The question here is which biaxial strain in the (010) plane gives Cu12SiGeSn2 (Fmm2) a mean nearest-neighbour distance of 2.5691 Å, within 0.0020 Å. I calculated it with MACE-MPA-0 in MACE 0.3.16. The only settings available for runs are -3, -2, -1 and 0 %.

I began with 0 % and got 2.5748 Å.

The result so far is too high. Since stretching a crystal usually moves its atoms apart, I moved to -2 %, which gives 2.5633 Å.

By a straight line through the two latest results the target lies at about -1.0 %. At -1 %, the closest available, I get 2.5732 Å.

Between -2 % and -1 % there is no further setting to try, and neither result is close enough to 2.5691 Å. The nearer of the two is -1 %, at 2.5732 Å. If the result changed linearly between them, the target would be reached near -1.4 %.

All runs mentioned so far, in the order I made them:

| strain (%) | mean nearest-neighbour distance (Å) |
|---|---|
| 0 | 2.5748 |
| -2 | 2.5633 |
| -1 | 2.5732 |